Among 8 crystals of three elements, we look for one with a minimum direct gap of 2.9 eV, within 0.2 eV. We calculate candidates one by one with GLLB-SC in GPAW 26.7.0. The calculations start from crystal structures that r2SCAN has already relaxed.

Below we list the mean atomic mass of the candidates, known beforehand.

```
candidate     structure  mean atomic mass (u)
CaClF            P4/nmm                    32
Al2Ga3Sb5          Imm2                    87
BaSrGe     half-Heusler                    99
AlIn2Sb3           Imm2                   104
SiGe5N8              Pm                    36
Cd2TeS               Cm                    96
MgHgSe2             R3m                    96
Mg2SeS             R-3m                    40
```

The choice follows a trend seen in earlier results for crystals of three elements. Those with a higher mean atomic mass mostly have a smaller minimum direct gap.

1. We start with AlIn2Sb3, whose minimum direct gap comes out at 0.6 eV.
2. That is too low, so we turn to a crystal with a lower mean atomic mass: Al2Ga3Sb5, with 87 u. It gives 1.1 eV.
3. The result falls short, so we pick Mg2SeS, whose mean atomic mass is lower at 40 u. We obtain 4.9 eV.

With a target of 2.9 eV, the results and the search rule bound the mean atomic mass below by 40 u and above by 87 u. No untried candidate lies within these bounds, so the search stops after three runs without a result. The closest result is that of Al2Ga3Sb5, 1.1 eV.